**Screening of crystals of space group I-4m2 for a chosen mean nearest-neighbour distance**

Goal: a mean nearest-neighbour distance of 2.80 Å (tolerance 0.04 Å) among 11 crystals of space group I-4m2. Method: PBE in VASP 6.6.1, one candidate per run. Below, each candidate is shown with its mean atomic mass, known in advance.

```
candidate   mean atomic mass (u)
AlGa2N3                     34.7
CsAlH4                      27.3
TiFePdSi2                   53.3
ZrPdRuSi2                   71.0
MgHg2Te2Se                 126.6
TaSi2SbO8                   40.6
ScSiGe                      48.6
TaAlAgRu                   104.2
YTaSi2O8                    37.8
Al3Ga2As5                   59.5
Al2GaN3                     27.6
```

Earlier results for crystals of space group I-4m2 link the two properties: a higher mean atomic mass mostly means a larger mean nearest-neighbour distance. I pick the candidate accordingly. Starting candidate: ZrPdRuSi2, result 2.49 Å. To bring the value up, I picked TaAlAgRu, with a higher mean atomic mass (104.2 u), and got 2.71 Å. The two latest results, joined by a straight line, point to a mean atomic mass of roughly 117.8 u. I chose MgHg2Te2Se, whose mean atomic mass of 126.6 u is closest, and got 2.78 Å. With this result inside the tolerance, I have found the crystal, after three runs.